Which of 15 crystals of space group R-3 has a refractive index of 2.08, within 0.04? To find out, the refractive index is calculated with PBEsol in VASP for one candidate at a time.

Each candidate has a band gap known from earlier calculations. These values appear in the following table.

| candidate | band gap (eV) |
|---|---|
| TiGeO3 | 1.052 |
| Sr2LaTaO6 | 3.636 |
| La2MgHfO6 | 4.406 |
| La2CdSiO6 | 3.727 |
| ScInF6 | 5.906 |
| LiAlC2O6 | 4.639 |
| MgCdC2O6 | 3.694 |
| Na2MgC2O6 | 4.415 |
| TeSO6 | 1.347 |
| ZnSiO3 | 3.841 |
| La2MgTiO6 | 3.248 |
| LiTaO3 | 4.395 |
| Ba2SrTeO6 | 3.401 |
| KTaO3 | 4.506 |
| YAlO3 | 4.735 |

Earlier results for crystals of space group R-3 show that those with a larger band gap mostly have a lower refractive index. This trend guides the choice of candidates.

The search starts with ZnSiO3. Its refractive index is 1.95.

Below the target as it is, this result calls for a crystal with a smaller band gap. The choice falls on La2MgTiO6, with 3.248 eV, which gives 2.30.

A linear estimate from the two latest results places the target near a band gap of 3.621 eV. Among the remaining candidates, Sr2LaTaO6 (3.636 eV) is closest, and its result is 2.12.

Since this falls within the tolerance, the search is complete and this crystal is the answer.